The task is to find the pressure at which ZnSnO2 (Pmm2) has a density of 6.44 g/cm³. A result within 0.05 g/cm³ counts. We use PET-MAD-S 1.6+D3(BJ) in UPET 0.3.1. Our choice is limited to 0, 2, 4 and 6 GPa. Any other setting is outside what we can compute.

We begin with a run at 0 GPa. It returns 5.51 g/cm³. We are too low at the moment. Recall that pressure raises the density. This points us to 2 GPa, which gives 5.93 g/cm³.

Draw a straight line through the last two runs. It reaches the target at about 4.4 GPa. The nearest available setting is 4 GPa. It gives 6.19 g/cm³. Fit a straight line to the last two points. The target falls at roughly 5.9 GPa. So we run at 6 GPa, the nearest setting. We get 6.46 g/cm³. That is within the tolerance, so the search ends.